Among 13 crystals that contain zinc, one with a maximum zone-centre phonon frequency without LO shift of 793.24 cm⁻¹ is sought. The tolerance is 20.00 cm⁻¹. Candidates are calculated one after the other with PET-MAD-S 1.6 in UPET 0.3.1. Earlier calculations supply the volume per atom. The table gives it for every candidate.

\begin{tabular}{lr}
\hline
candidate & volume per atom (Å³) \\
\hline
MgZn2WO6 (I4/m) & 10.8 \\
Zn2CdTe2Se (P3m1) & 28.6 \\
ZrZnCu2Se4 (I-42m) & 23.0 \\
Zn2PdRu (Pmm2) & 13.9 \\
CsZnBi (P4/nmm) & 35.9 \\
Zn6CdTe4Se3 (R3m) & 26.8 \\
MgZnS2 (P3m1) & 21.2 \\
Y2ScZn8In (Pmm2) & 18.5 \\
ZnAl (P4/mmm) & 15.7 \\
ZnGeN2 (R3m) & 11.5 \\
Zn3CdF8 (C2/m) & 12.3 \\
ZnCdSe2 (R-3m) & 20.8 \\
Zn4TeS3 (P3m1) & 21.7 \\
\hline
\end{tabular}

The candidates are crystals that contain zinc. For such crystals that contain zinc, earlier results link a larger volume per atom with a lower maximum zone-centre phonon frequency without LO shift in most cases. The choice relies on this link. The search starts with ZnCdSe2. The result is 178.19 cm⁻¹. The result is too low. Next comes MgZn2WO6, with a smaller volume per atom of 10.8 Å³. Its value is 1005.45 cm⁻¹. Linear estimate: the target lies at a volume per atom of about 13.4 Å³. Among those left, Zn2PdRu is closest, with 13.9 Å³. It gives 258.56 cm⁻¹. A linear estimate from the last two results points to a volume per atom near 11.7 Å³. The closest candidate left is ZnGeN2, with 11.5 Å³. Its result is 799.65 cm⁻¹. This is the crystal sought. The search is complete.